At which pressure does the maximum zone-centre phonon frequency without LO shift of AlGaPN (R3m) come to 527 cm⁻¹, within 2 cm⁻¹? Calculations with PET-OMat-S in UPET 0.3.1 answer the question. The data set contains runs at 0, 2.5, 5 and 10 GPa only.

We start at 0 GPa and obtain 516 cm⁻¹.

The search opens at the extreme setting, and the result falls short of the target. Settings on one side are all that is left, and the next run, at 5 GPa, yields 538 cm⁻¹.

From a linear estimate through the last two points, the target lies near 2.5 GPa. We take 2.5 GPa, the nearest setting, and get 527 cm⁻¹.

With this result inside the tolerance, the search is complete.